# Sheets that contain chlorine screened by maximum atomic spin moment

Aim: to find which of 9 sheets that contain chlorine has a maximum atomic spin moment of 2.441 μB, within 0.080 μB. The maximum atomic spin moment is calculated with rVV10 in the unnamed code, one candidate at a time.

For each candidate, the mean nearest-neighbour distance is already available from previous calculations, as follows.

| candidate | form | mean nearest-neighbour distance (Å) |
|---|---|---|
| MnZnCl4 | 2 layers | 2.5133 |
| CoCl2 | 3 layers | 2.4550 |
| Cr3InCl4O4 | 2 layers | 2.1502 |
| MnFeCl4 | 2 layers | 2.5087 |
| CrCl3 | single layer | 2.3682 |
| MnNiBr2Cl2 | single layer | 2.5183 |
| TiGaCl6 | single layer | 2.4199 |
| FeCl3 | 2 layers | 2.4086 |
| MnCrAl2Cl4O4 | single layer | 2.0495 |

For sheets that contain chlorine, previous results show that the maximum atomic spin moment is mostly larger where the mean nearest-neighbour distance is larger. The next candidate is chosen with this in mind.

The search starts with FeCl3, which gives 3.815 μB. Above target. Next: Cr3InCl4O4, smaller mean nearest-neighbour distance (2.1502 Å). Result: 2.421 μB. This is the crystal that was sought, and the search ends.